Among 15 crystals that contain nickel, we seek one with a maximum zone-centre phonon frequency without LO shift of 191.37 cm⁻¹, allowing a deviation of 10.00 cm⁻¹. Each candidate is calculated separately with MACE-MPA-0, using MACE. Before any calculation of the target property, the mean atomic mass of every candidate was already available, as listed below.

```
candidate,structure,mean atomic mass (u)
BaNi2AsP,I4mm,72.1
Ni3Pd2Pt3Si4,Pm,90.5
In2NiCuAg4,Pmm2,97.9
Al3NiPtRh,Amm2,72.9
Ca2NiWO6,I4/m,41.9
Al3NiIrRu,P3m1,72.2
NiCuPd4Sn2,Pmmm,98.2
Al2Ni6BiSb,Pmm2,73.7
AlInNi2,P4/mmm,64.8
FeNi3Pd2,P4mm,74.1
LiGaNiCl6,P-31c,38.7
Ni3IrSi8,P4/mmm,49.4
Ni2Pd2Rh3,R3m,91.3
NiF2,rutile,32.2
Al6Ni5Rh,P4/mmm,46.5
```

In earlier results for crystals that contain nickel, a lower maximum zone-centre phonon frequency without LO shift mostly appears together with a higher mean atomic mass, and the search used this relation to decide which candidates to calculate.

1. The first candidate is AlInNi2, which gives 260.48 cm⁻¹.
2. That result is too high, so the next candidate is a crystal with a higher mean atomic mass: Al2Ni6BiSb, whose mean atomic mass is 73.7 u. It gives 296.31 cm⁻¹.
3. With Al2Ni6BiSb, the result moved the wrong way despite the rule of thumb, so other factors besides the mean atomic mass play a part. The search is continued. Since the value lies above the target, the search moves to a higher mean atomic mass and takes Ni3Pd2Pt3Si4 (90.5 u), which yields 409.76 cm⁻¹.
4. The result for Ni3Pd2Pt3Si4 moved away from the target, against the rule of thumb, which shows that the mean atomic mass is not all that matters. The search continues from here. Being above the target, this calls for a higher mean atomic mass. The next candidate is therefore NiCuPd4Sn2, whose mean atomic mass of 98.2 u leads to 192.90 cm⁻¹.

That result matches the target of 191.37 cm⁻¹, so this crystal is the one that was sought.